One at a time, 12 crystals that contain cadmium are calculated with r2SCAN+D3(BJ)-ATM in the unnamed code until one gives a volume per atom of 34.5 Å³ within 0.9 Å³.

Known values of mean atomic mass for all candidates are given in the following table.

| candidate | structure | mean atomic mass (u) |
|---|---|---|
| BaCd2As2 | P-3m1 | 102 |
| ZnCdSe2 | R3m | 84 |
| Cd4TeSe3 | P3m1 | 102 |
| Mg2Cd2HgTe5 | C2 | 111 |
| CdCu3SiSnO8 | R3m | 41 |
| Mg3Zn2CdSe3S3 | P31m | 54 |
| Mg3CdTe4 | P-4m2 | 87 |
| MgCdSe2 | I-42d | 74 |
| ZnCdC2O6 | R-3 | 30 |
| Sc2CdSnO6 | P-6m2 | 42 |
| Cd2AgCCl | Imma | 76 |
| MgCdSe2 | P-4m2 | 74 |

The choice of candidates relies on a trend from earlier results for crystals that contain cadmium: a higher mean atomic mass mostly goes with a larger volume per atom.

1. The calculation for Cd2AgCCl comes first and returns 18.3 Å³.
2. Next is Mg2Cd2HgTe5, whose mean atomic mass of 111 u is higher. Its result is 34.2 Å³.

Since this agrees with the target of 34.5 Å³, the search ends with this crystal.